**Finding the biaxial strain in the (001) plane at which FeNi3 (Cu3Au type) reaches a target mean nearest-neighbour distance**

Calculations at the PET-OMat-S level in UPET were used to locate the biaxial strain in the (001) plane at which FeNi3 (Cu3Au type) attains a mean nearest-neighbour distance of 2.4930 Å, to within 0.0060 Å. Runs can be carried out only at -4.5, -3, -1.5 and 0 %, with no intermediate settings.

We began at -3 %, which yields 2.4220 Å. With the current value too low, the choice of the next setting follows from the fact that stretching a crystal usually moves its atoms apart. Accordingly, 0 % is calculated next and yields 2.4968 Å. With this result inside the tolerance, the search stops, having taken two runs in total. An exact value of 2.4930 Å would correspond, by interpolation, to about -0.15 %.